The aim here is to find the biaxial strain in the (001) plane at which PbTiO3 (P4mm) has a static permittivity of 31.63, to within 0.30. The runs were done with PBE in VASP. Bear in mind that we can only look at -1, -0.5, 0, +0.5 and +1 %, since those are the settings for which runs can be done here.

The search begins at +1 %, which gives 36.77. The first run sat at one end of the available settings and its value came out too high. That leaves only the settings on one side, so the next run uses 0 %, which gives 32.92.

A straight-line estimate through the last two runs lands at about −0.34 %. Since −0.5 % is the nearest available setting, that was run next, giving 31.63. This is within the tolerance of the target, so the search stops here after three runs.